This section looks for one among 14 crystals of space group P4/mmm that contain chlorine with a transverse speed of sound of 2.3 km/s, within 0.1 km/s. Candidates are calculated one at a time with PBEsol in VASP.

The following table gives the mean atomic mass of every candidate. This property is known in advance.

```
candidate  mean atomic mass (u)
CuAgCl2                    60.6
Ag2BrCl                    82.8
CsNaCl2                    56.7
Cs2YAgCl6                  67.5
RbKCl2                     48.9
CsPbBr2Cl                 107.1
MgZr2P3Cl                  47.9
BaSrBiCl                  117.3
KNaCl2                     33.2
CsGeI2Cl                   99.0
Na2BrCl                    40.3
Li2ClF                     17.1
K2PtCl4                    59.3
LiAgCl2                    46.4
```

The choice is guided by earlier results. For crystals of space group P4/mmm that contain chlorine, those with a higher mean atomic mass mostly show a lower transverse speed of sound.

The search begins with CsNaCl2, which gives 1.7 km/s.

The result is too low. The next candidate is KNaCl2, with a lower mean atomic mass of 33.2 u. It gives 2.4 km/s.

This crystal is the one sought. The search took two runs.